Which of 10 selenium-doped crystals that contain sulfur comes to a substitution energy of 0.292 eV, within 0.030 eV, is found by calculating the candidates one after another with r2SCAN in the unnamed code. Here is the change in volume per atom for each candidate, as found in earlier calculations.

```
candidate   crystal structure                      defect  change in volume (%)
Hg3S2Cl2                I2_13  Se-doped, cell of 28 atoms                 0.600
MgZn2Cd2S5                R3m  Se-doped, cell of 40 atoms                 0.733
CuAsS                    Pnma  Se-doped, cell of 24 atoms                 1.320
CdAg2SiS4              Pmn2_1  Se-doped, cell of 32 atoms                 0.898
ZnAg2SiS4                  Pc  Se-doped, cell of 32 atoms                 0.888
V5S4                     I4/m  Se-doped, cell of 27 atoms                 1.067
In2S3                    R-3c  Se-doped, cell of 40 atoms                 0.649
Ag3AsS4                Pmn2_1  Se-doped, cell of 32 atoms                 0.344
CuCSN                     R3m  Se-doped, cell of 32 atoms                 1.812
Ga2TeS2                I4_1md  Se-doped, cell of 30 atoms                -0.754
```

Previous results for selenium-doped crystals that contain sulfur point to a pattern. Those with a larger change in volume per atom tend to have a higher substitution energy, and this pattern steers the search. The first candidate is Se-doped ZnAg2SiS4, whose substitution energy comes out at 0.354 eV. The last result lies above the target, which calls for a smaller change in volume per atom. The candidate Se-doped MgZn2Cd2S5, at 0.733 %, yields 0.476 eV. With Se-doped MgZn2Cd2S5, the value went the wrong way despite the rule of thumb. Clearly the change in volume per atom is not the only factor, and the search continues. To bring the value down toward the target, we take Se-doped Ag3AsS4, with a smaller change in volume per atom of 0.344 %. Its result is 0.155 eV. Joining the last two results with a straight line points to a change in volume per atom near 0.510 %. The closest remaining candidate is Se-doped Hg3S2Cl2, at 0.600 %, which yields -0.065 eV. Contrary to what the change in volume per atom suggested, Se-doped Hg3S2Cl2 takes the result further from the target. The rule of thumb has its limits, and we carry on. To bring the value up toward the target, we take Se-doped In2S3, with a larger change in volume per atom of 0.649 %. Its result is 0.279 eV. With this, the target of 0.292 eV is met within the tolerance, and the search among the crystals is over.